The question is at which biaxial strain in the (001) plane the minimum direct gap of ZrHfO4 (P-4m2) reaches 3.7 eV, within 0.1 eV. We answer it with PBEsol calculations in VASP. The settings we can actually compute are -1.2, 0, +1.2 and +2.4 %, and no others.

At 0 % the result is 4.3 eV. That is too high. One run does not tell us which way to go, so we try +1.2 % next and get 4.1 eV. That step went the right way but not far enough, so we go on to +2.4 %. It gives 3.8 eV. That lands within the tolerance around the target 3.7 eV, and we stop.

All the runs so far appear below, from first to last.

```
strain (%),minimum direct gap (eV)
0,4.3
1.2,4.1
2.4,3.8
```